We look for the pressure at which the volume per atom of Ge2Sn4Te3Se3 (P2/m) reaches 26.30 Å³, within 0.10 Å³, and answer this with PET-OMat-S calculations in UPET. We restrict the search to 0, 1, 2 and 4 GPa, since the setup allows runs at these settings only.

We begin with a run at 0 GPa, which gives 28.35 Å³. The last run leaves the value too high. It is known that pressure lowers the volume per atom. Accordingly, the next run takes 2 GPa, giving 27.20 Å³. By a linear estimate, the target lies at about 3.6 GPa. The run at 4 GPa, the nearest available setting, gives 26.30 Å³. The value is close enough to 26.30 Å³, so no further runs follow.